## Finding the right biaxial strain in the (001) plane for the minimum direct gap of K2Se (antifluorite)

Which biaxial strain in the (001) plane puts the minimum direct gap of K2Se (antifluorite) at 2.32 eV, allowing 0.01 eV either way? Runs with PBEsol in Quantum ESPRESSO 7.5 provide the answer. Runs were possible at a fixed set of values, namely -1.6, -0.8, 0, +0.8 and +1.6 %.

At 0 %, the first calculation yields 2.30 eV. The result lies below the target. A second run, at -1.6 %, is needed to find the direction. It yields 2.35 eV.

The last two runs define a straight line. It hits the target at roughly -0.64 %. At -0.8 %, the nearest setting, the value is 2.32 eV. That is within the tolerance, so the search ends here.